**Screening of crystals of space group P3m1 for a target density**

This record covers a search among 14 crystals of space group P3m1 for a density of 2.59 g/cm³ within 0.20 g/cm³. The density of each candidate was calculated individually, using PBE+D3(BJ) in GPAW 26.7.0.

The mean atomic mass of each candidate was already known and is listed below.

| candidate | mean atomic mass (u) |
|---|---|
| CaClF | 32 |
| PtGeSe2S2 | 82 |
| TiPtMo2S8 | 58 |
| Al3Ga5Te8 | 91 |
| Ga4In4Se7S | 83 |
| Ti2Pt2Se7S | 89 |
| Ta2W2Te3Se5 | 126 |
| TiSnSeS3 | 57 |
| V2Pt3Se9S | 95 |
| TiPtSe3S | 85 |
| Ge3SnSeS7 | 53 |
| NbBiBr | 127 |
| ZnCdAsI | 95 |
| TiW3Se5S3 | 91 |

The candidates were ordered using a trend found in earlier results for crystals of space group P3m1: those with a higher mean atomic mass mostly had a higher density.

A first calculation for Al3Ga5Te8 returned 5.02 g/cm³. Since the value exceeded the target, TiPtMo2S8 was chosen for its lower mean atomic mass of 58 u. The result was 5.41 g/cm³. For TiPtMo2S8, the value went the wrong way despite the mean atomic mass. Other factors evidently played a part, and the search went on. With the result too high, the search moved to a lower mean atomic mass: CaClF (32 u), which gave 2.60 g/cm³. This crystal matched the requirement, and the search ended after three runs.